### The biaxial strain in the (100) plane at which TiCrMo2B4 (Amm2) reaches a given in-plane stress

We seek the biaxial strain in the (100) plane at which TiCrMo2B4 (Amm2) has an in-plane stress of −12.04 GPa, to within 1.00 GPa, and determine it with PET-OMat-S calculations in UPET. For this question the available settings are -2, -1, +1 and +2 %, and the answer must be drawn from among them.

We begin at −1 % and obtain −5.58 GPa.

The value so far is too high. Since more stretching needs more tensile stress, the next setting lies on the side that corrects this, and it is −2 %. It gives −11.85 GPa. This lies within the tolerance of the target, so the search ends after two runs.